At which share of C replaced by B does the lattice parameter a of Hf2TaNbC4 (P2/m) reach 5.541 Å, within 0.002 Å? To answer this I ran calculations with PBEsol in VASP. As it stands, we can compute results at 0, 6.25, 12.5 and 25 % and at no other settings.

The starting point was 25 %, where the result was 5.570 Å. With the extreme setting of the first run giving too high a result, every remaining candidate lay on a single side of it. Of these, 6.25 % was tried next, and the calculation returned 5.540 Å. As this is within the tolerance, no further runs were needed. The search took two runs in total.